The question is at which pressure the lattice parameter a of CsI (CsCl type) reaches 4.624 Å, within 0.020 Å. I answered it with r2SCAN calculations in GPAW 26.7.0. The only settings I can do runs at are 0, 1.5, 3 and 4.5 GPa.

First I tried 3 GPa. That gives 4.370 Å.

At this point the value is too low. Since pressure usually shortens the lattice parameters, I moved to 0 GPa, which gave 4.614 Å. That is within the tolerance, so I stopped there.